### Screening films with (11-20) faces by electron affinity

To find which of 11 films with (11-20) faces reaches an electron affinity of 3.910 eV within 0.050 eV, calculations with PBEsol in Quantum ESPRESSO are made candidate by candidate. Listed below is the band gap of each candidate, taken from earlier calculations.

```
candidate           crystal structure    film  band gap (eV)
SrCd2Sb2(11-20)                 P-3m1   4.7 Å          1.302
AlInP2(11-20)                     R3m   8.0 Å          1.375
Mg3TeSeS(11-20)                  P3m1  10.6 Å          2.117
Mg2AsI(11-20)                    P3m1   8.2 Å          1.218
MgSe(11-20)                  wurtzite   8.4 Å          2.833
AgHF2(11-20)                     R-3m   9.3 Å          1.727
Na2LiSbO4(11-20)                P-6m2   3.6 Å          0.169
Ga2In2SbAs3(11-20)                R3m   8.5 Å          0.919
Sc2O3(11-20)                      R3m   8.5 Å          3.753
Al2GaP2N(11-20)                  P3m1   3.6 Å          1.806
Pb2SeS(11-20)                    P3m1   5.0 Å          1.716
```

Among films with (11-20) faces, a larger band gap has mostly gone with a smaller electron affinity in earlier results, and this guides the search.

The search starts with Mg2AsI(11-20), which gives 3.707 eV. Next, because the value is too low, comes Ga2In2SbAs3(11-20), whose band gap of 0.919 eV is smaller. Its result is 3.936 eV. The crystal thus meets the target within the tolerance, and the search ended.